## Finding the strain along [100] under uniaxial stress that gives ZnBeS2 (P-4m2) the required band gap

We want the strain along [100] under uniaxial stress at which ZnBeS2 (P-4m2) has a band gap of 2.828 eV, to within 0.020 eV. The runs below use PBEsol in VASP. For this question, the choice is limited to -3.6, -2.4, -1.2 and 0 %, since those are the only settings at which runs are possible.

Starting at 0 %, we obtain 2.936 eV. Starting from an extreme setting, the first result was too high. Settings on that side are exhausted by definition, so we move inward to −1.2 %. The result there is 2.818 eV. This falls inside the tolerance, so no further runs are needed. In total the search took two runs. Exactly 2.828 eV corresponds, by interpolation between the runs, to about −1.10 %.